### How the mean nearest-neighbour distance of Co3PtSi4 (R3) responds to shear strain between [11-20] and [0001]

We seek the shear strain between [11-20] and [0001] for which the mean nearest-neighbour distance of Co3PtSi4 (R3) equals 2.3416 Å within 0.0006 Å. The calculations are done with PBEsol using GPAW 26.7.0. Calculations could be carried out at 0, +1.12, +2.25 and +3.38 % and at no other settings.

The starting point is 0 %. It gives 2.3497 Å. Since the first setting lies at one end of the range, a result that is too high leaves only one side open. The search moves to +2.25 %. This run gives 2.3417 Å. The tolerance is met, and the search stops after two runs.